**Thickness of a film with (11-20) faces as a control on the electron affinity of MgO (wurtzite)**

Which thickness of a film with (11-20) faces gives MgO (wurtzite) an electron affinity of 2.062 eV, within 0.006 eV, is the question here, and calculations with r2SCAN+D4 in the unnamed code settle it. Runs are available at 5, 6.6, 8.3 and 9.9 Å and at no other settings.

A first run at 8.3 Å returns 2.082 eV. The first value is too high, but the way down is not yet clear. A run at 6.6 Å gives 2.147 eV. The direction of the last step is wrong. A run at 9.9 Å, on the opposite side, gives 2.062 eV. This is within the tolerance of the target value, so the search ends.